Using PBEsol in Quantum ESPRESSO, we calculate the band gap of candidates from a set of 10 films that contain nitrogen, one at a time, until one lies within 0.100 eV of 2.506 eV. From earlier calculations we already know the mean nearest-neighbour distance of every candidate. The values are collected here:

```
candidate        crystal structure                    film  mean nearest-neighbour distance (Å)
BN(11-20)                 wurtzite                   6.4 Å                                1.491
CaScTlN2(11-20)                R3m                   3.4 Å                                2.063
MgGeN2(010)                 Pna2_1                  13.2 Å                                1.888
Cd2NF(11-20)                  R-3m                   5.2 Å                                2.246
ZnGeN2(010)                 P2_1/c                   9.6 Å                                1.861
Ti2CN(110)                  P4/mmm                   6.4 Å                                2.075
HfNb2N3(11-20)                   –  9 Å, Hf at the surface                                2.152
SiGeN2O(001)                  P2_1                   4.8 Å                                1.705
InAlN2(11-20)                 P3m1                   9.9 Å                                1.921
La3Ni2B2N3(100)             I4/mmm                   5.6 Å                                1.941
```

Within films that contain nitrogen, earlier results link the two properties. Crystals with a larger mean nearest-neighbour distance mostly have a smaller band gap, and we pick the next candidate with this in mind.

Our first candidate, InAlN2(11-20), gives a band gap of 1.030 eV. Too low. We pick SiGeN2O(001), whose mean nearest-neighbour distance is smaller at 1.705 Å, and obtain 2.504 eV. This is the crystal we were looking for, so the search stops here.